The aim here is to find the share of Ta replaced by Hf at which the mean nearest-neighbour distance of Ta6In5 (P6_3/mmc) equals 2.83 Å to within 0.01 Å. The calculations use SevenNet-0 as implemented in SevenNet. Calculations are available only at 0, 25, 66.7, 75 and 100 %.

A first calculation at 25 % yields 2.87 Å. A value above the target after one run leaves the direction open, so the next run is placed at 66.7 %. The result is 2.93 Å. This moved away from the target. The search therefore turns to the other side, at 0 %, which gives 2.84 Å. This lies within the tolerance, and the search ends after three runs.

The following table summarises every run discussed above, listed in the order of execution.

```
share replaced (%)  mean nearest-neighbour distance (Å)
25                                                 2.87
66.7                                               2.93
0                                                  2.84
```